For ZrH2 (fluorite), we look for the share of H replaced by O that brings the lattice parameter a to 4.8135 Å, allowing a deviation of 0.0200 Å, and we do so by running MACE-MPA-0 calculations in MACE 0.3.16. The calculations, however, can be carried out only at 0, 12.5, 50, 75 and 100 %, so any answer has to come from among these settings.

At 50 %, the first calculation gives a value of 4.9854 Å.

This is too high, and a single run does not tell us which way to move, so we make a second run at 0 %. It gives 4.8157 Å.

Since this is within the tolerance of the target, the search ends at this point.